The question is which of 9 point defects in crystals that contain oxygen has a change in volume per atom of 18.800 %. A tolerance of 0.700 % is allowed. Each candidate is calculated one at a time with PBEsol in GPAW 26.7.0. Each candidate's distance to the site's neighbours was calculated before. The values are listed here.

\begin{tabular}{lrrr}
\hline
candidate & crystal structure & defect & mean distance to neighbours (Å) \\
\hline
KNb4O5F & P4/mmm & 10\% B & 2.11 \\
TaBO4 & I4\_1/amd & Cd-doped, cell of 36 atoms & 2.06 \\
HfSnO4 & Cmmm & N-doped, cell of 24 atoms & 2.13 \\
Al2O3 & C2/m & 8.33\% F & 1.95 \\
SrSnO3 & Imma & 16.7\% Cl & 2.67 \\
NaNO3 & R-3c & 16.7\% Cl & 2.55 \\
ScAlO3 & R3c & 25\% Pb & 2.32 \\
Ge3PbO8 & Immm & Sb-doped, cell of 24 atoms & 2.01 \\
SiGe3O8 & C2 & 6.25\% Cl & 2.50 \\
\hline
\end{tabular}

Earlier results for point defects in crystals that contain oxygen show a pattern. Those with a larger distance to the site's neighbours mostly have a larger change in volume per atom. This guides the choice. ScAlO3 with 25% Pb is calculated first. Its change in volume per atom is 10.745 %. This is too low. So a crystal with a larger distance to the site's neighbours comes next. That is SiGe3O8 with 6.25% Cl, with a distance to the site's neighbours of 2.50 Å. It gives 11.728 %. The value falls short of the target. We pick a larger distance to the site's neighbours. SrSnO3 with 16.7% Cl has 2.67 Å and yields 18.653 %. This crystal fits. The search is complete after three runs.